Here is a search problem. Which of these 8 crystals that contain indium has an effective electron mass of 0.240 mₑ to within 0.005 mₑ? We answer it with Quantum ESPRESSO 7.5 at the PBE+D3(BJ) level, one candidate after another. A relaxation with PBEsol provided the crystal structures for these calculations. For each candidate, the minimum direct gap is known from earlier calculations and is shown in the table.

```
candidate,structure,minimum direct gap (eV)
Al2GaInO6,R3,3.419
Al3InO6,R3,3.814
Al2InP3,P3m1,1.907
GaInO3,R3c,1.847
In2SiGeO7,Cm,2.588
AlInCdO4,R3m,1.174
AlGaIn2O6,R3,2.245
AlGa4In2P7,Imm2,1.368
```

Among crystals that contain indium, a larger minimum direct gap has mostly gone with a larger effective electron mass in earlier results, which tells us where to look. As a first try we take In2SiGeO7. The calculated effective electron mass is 0.303 mₑ. Too high a result points to a smaller minimum direct gap, and Al2InP3, at 1.907 eV, is calculated next, yielding 0.352 mₑ. So Al2InP3 did not behave as the rule of thumb predicts. The minimum direct gap does not tell the whole story, but we continue the search. Since the result exceeds the target, the next candidate has a smaller minimum direct gap. This is AlInCdO4 (1.174 eV), which gives 0.229 mₑ. Drawing a straight line through the last two points, we expect the target near a minimum direct gap of 1.240 eV. The closest candidate left is AlGa4In2P7, at 1.368 eV. Its result is 0.243 mₑ. This crystal meets the target, and we have found it after four runs.